One at a time, 14 crystals that contain sulfur are examined with MACE-MPA-0+D3(BJ) in MACE 0.3.16 to find a crystal whose longitudinal speed of sound comes to 3.745 km/s, within 0.080 km/s. The mean atomic mass is already known for each candidate and is listed in the following table.

| candidate | mean atomic mass (u) |
|---|---|
| Bi4Se3SCl4 (Pm) | 103.9 |
| SrS (rock salt) | 59.8 |
| LaLuS3 (P2_1/m) | 82.0 |
| La4C4SO3 (Cm) | 57.0 |
| ZnCd4HgS6 (Pm) | 75.7 |
| ScAl2InS6 (Cm) | 40.6 |
| Ge2SnS2O4 (P1) | 43.6 |
| Ge2SnS5O (P1) | 48.9 |
| In2CdSe2S2 (C2) | 80.6 |
| VCu3SeS3 (R3m) | 52.1 |
| ZnHgS2 (P3m1) | 82.5 |
| Al2Ag2SeS3 (C2) | 55.6 |
| BaTiSO2 (P4/mmm) | 49.9 |
| Mg2CdSeS2 (Cmc2_1) | 50.7 |

Earlier results for crystals that contain sulfur show that those with a higher mean atomic mass mostly have a lower longitudinal speed of sound, and this guides the choice among the candidates.

1. Beginning with Ge2SnS2O4, the longitudinal speed of sound is found to be 3.841 km/s.
2. The result exceeds the target, and the search turns to a higher mean atomic mass. The choice is BaTiSO2, at 49.9 u, which yields 6.392 km/s.
3. Here the rule of thumb fails: BaTiSO2 moves the result away from the target, showing that the mean atomic mass does not tell the whole story. The search carries on. Since the value is too high, the next candidate should have a higher mean atomic mass. Bi4Se3SCl4, with 103.9 u, gives 2.532 km/s.
4. The target should lie near a mean atomic mass of 86.9 u, by a straight line through the last two results. ZnHgS2 has 82.5 u, the nearest value left. The calculation gives 3.804 km/s.

This crystal fulfils the requirement, and no further candidates need to be examined.